Which of 10 crystals that contain antimony reaches a transverse speed of sound of 2.20 km/s, within 0.07 km/s? We answer this with SevenNet-l3i5 in SevenNet, calculating one candidate at a time. We already know the mean atomic mass of every candidate, as the following table shows.

```
candidate,mean atomic mass (u)
B2SbN3 (Cmc2_1),30.9
Al2SbP (P-4m2),51.7
Al7SbAs2P4 (Cm),41.7
Al2SbAs (R3m),62.7
GaInSb2 (R-3m),107.0
ScSbO4 (I-4),38.5
AlIn4SbAs4 (Cm),90.8
Ga2In2SbN3 (P1),66.6
Ba2ScSbO6 (P4/mmm),53.7
Al3InSb2As2 (Pmm2),73.6
```

In earlier results, crystals that contain antimony whose mean atomic mass is higher mostly show a transverse speed of sound that is lower. The choice of candidates relies on this.

For Al7SbAs2P4, the first candidate, the calculation yields 3.33 km/s.

Since the value is too high, we move to a higher mean atomic mass and calculate Al3InSb2As2 (73.6 u), which yields 2.17 km/s.

This crystal reaches the target of 2.20 km/s within the tolerance, and the search stops.